### Searching crystals that contain manganese for a target transverse speed of sound

The runs below search 11 crystals that contain manganese for one with a transverse speed of sound of 3.0 km/s, within 0.1 km/s. Candidates are taken in turn, and each is calculated with PET-OMat-S in UPET 0.3.1.

Values of the mean nearest-neighbour distance for all candidates, taken from earlier calculations, appear in the following table.

| candidate | mean nearest-neighbour distance (Å) |
|---|---|
| MnAlInNi (P4/mmm) | 2.62 |
| MnFeNi3Ir3 (P-4m2) | 2.59 |
| MnFeCoNi (Pmm2) | 2.44 |
| MnNi2Pt (R-3m) | 2.52 |
| MnFe2CoNi8 (P4mm) | 2.49 |
| MnNi6Pt (Fm-3m) | 2.55 |
| Mn2Zn4FePt (Pmmm) | 2.66 |
| MnCrP2 (P-3m1) | 2.32 |
| Mn2HgTe3 (Imm2) | 2.76 |
| MnCo2Ni4Pd (P-4m2) | 2.51 |
| MnCd2 (P4/mmm) | 2.80 |

In earlier results for crystals that contain manganese, a lower transverse speed of sound mostly appears together with a larger mean nearest-neighbour distance, and the search used this relation to decide which candidates to calculate.

Calculating MnFeCoNi first yields a transverse speed of sound of 3.4 km/s. Being above the target, this calls for a larger mean nearest-neighbour distance. The next candidate is therefore MnCo2Ni4Pd, whose mean nearest-neighbour distance of 2.51 Å leads to 3.0 km/s. That result matches the target of 3.0 km/s, so this crystal is the one that was sought.